The question was which of 11 crystals of four elements has an effective electron mass of 0.40 mₑ, within 0.02 mₑ. The effective electron mass was calculated with PBE in ABINIT, for one candidate at a time.

From earlier calculations, the following values of band gap are available for the candidates:

```
candidate   structure  band gap (eV)
Mg2Te3C2O3         C2          1.221
Li2Al2SeS3         Pm          1.564
Sn3PO4F3           R3          3.865
Li8SiGeO8        Amm2          4.460
ScAlInN3           Cm          1.904
CsKSnCl6        F-43m          2.481
ScAlCu2O4       P-3m1          1.759
LuScAl2O6       P-3m1          3.879
AlGa3In4N8         Pm          0.436
AlGaIn2S6          R3          0.677
BaSc2B2O7         R32          4.264
```

The candidates were chosen with the help of earlier results for crystals of four elements, in which a larger band gap mostly goes together with a larger effective electron mass. The first calculation was done for AlGaIn2S6 and gave an effective electron mass of 0.09 mₑ. Too low a result was obtained, and the next candidate, CsKSnCl6, was picked for its larger band gap of 2.481 eV. Its result is 0.61 mₑ. The last two results, joined by a straight line, reach the target at a band gap of about 1.752 eV. The candidate nearest to this, ScAlCu2O4 (1.759 eV), gave 0.60 mₑ. The result exceeded the target, and Mg2Te3C2O3, whose band gap was 1.221 eV, was chosen for its smaller band gap. It gave 0.39 mₑ. This lies within the tolerance, and the search was stopped after four runs, with this crystal as the result.